The task is to find the share of S replaced by Se that brings the formation energy of Cu2AuAsS4 (P-42m) to -0.0665 eV/atom within 0.0080 eV/atom. I use PBE+D4 in CP2K 2026.2 for each run. Runs are only possible at 0, 25, 50, 75 and 100 %.

Starting at 25 %, I get -0.1106 eV/atom. Too low. I need a second run to see which way to move, and at 50 % I obtain -0.0659 eV/atom. With this I have met the target of -0.0665 eV/atom after two runs.